Finding the biaxial strain in the (11-20) plane that gives SnPbTeS (R3m) the wanted band gap

The question here is what biaxial strain in the (11-20) plane brings the band gap of SnPbTeS (R3m) to 0.22 eV, to within 0.01 eV. Calculations with PBE in VASP 6.6.1 answer it. The runs are limited to the following settings: -1.2, 0, +1.2 and +2.4 %.

Starting point 0 %, result 0.28 eV.

The value is above the target, but one run says nothing about the slope. A second run at +1.2 % gives 0.33 eV.

Drawing a straight line through the last two results puts the target near -1.4 %. I ran the nearest setting, -1.2 %, and got 0.22 eV.

Good enough. The search ends here, after three runs in total.

For reference, these are all the runs from this search, in the order they were carried out.

```json
[
  {"strain (%)": 0, "band gap (eV)": 0.28},
  {"strain (%)": 1.2, "band gap (eV)": 0.33},
  {"strain (%)": -1.2, "band gap (eV)": 0.22}
]
```